### Finding the strain along [001] under uniaxial stress that gives Mn6Ga2CN (P4/mmm) a chosen mean nearest-neighbour distance

For Mn6Ga2CN (P4/mmm), the aim is a mean nearest-neighbour distance of 2.0398 Å, within 0.0008 Å. The strain along [001] under uniaxial stress is varied, and each setting is calculated with PBE in VASP. Calculations are available only at -2.25, -1.5, -0.75 and 0 %.

A first run at 0 % gives 2.0446 Å.

The value so far is too high. It is known that stretching a crystal usually moves its atoms apart. The next run therefore uses −0.75 %, which gives 2.0402 Å.

This meets the target of 2.0398 Å within the tolerance. Two runs were needed in total.